For Cs3TaO8 (I-42m), the biaxial strain in the (110) plane was sought at which the minimum direct gap equals 5.507 eV, within 0.008 eV. The answer was obtained from HSE06@PBE calculations in GPAW. The calculations were done on structures that had previously been relaxed with r2SCAN. Only -1.5, 0, +1.5 and +3 % are available as settings for these runs.

A value of 5.565 eV was obtained from the first run, at 0 %. Too high a value was obtained, and one run does not show which way to go. A second run at +1.5 % gave 5.504 eV. With this result the target of 5.507 eV is reached within the tolerance, and the search was ended after two runs.